### How the pressure controls the band gap of GeO2 (rutile)

Here the task is to find which pressure gives GeO2 (rutile) a band gap of 1.46 eV, within 0.04 eV, and PBE calculations in the unnamed code do the work. What we have to work with is a fixed set of settings, namely 0, 5, 10 and 15 GPa.

Our opening run at 0 GPa yields 1.23 eV. An extreme setting was tried first, and its value is too low. The search therefore moves to the remaining side, starting with 5 GPa, which yields 1.48 eV. That is close enough, and with two runs made the search is finished.